# Finding the biaxial strain in the (001) plane that gives CoNi2Si6 (Immm) its target volume per atom

This memo tracks a search: for CoNi2Si6 (Immm), what biaxial strain in the (001) plane brings the volume per atom to 13.118 Å³ within 0.020 Å³? Each run uses MACE-MPA-0 in MACE 0.3.16. Keep in mind that the calculations can only be done at -2.4, -1.6, -0.8 and 0 %.

At 0 %, the first result is 13.227 Å³. So far the result is too high. We know that stretching a crystal usually gives it more volume, so that points to −1.6 % as the next setting. It gives 13.013 Å³. From the last two runs, a linear estimate lands at about −0.81 %. The closest setting we can use is −0.8 %. Result: 13.119 Å³. Close enough to the target of 13.118 Å³, so we are done after three runs.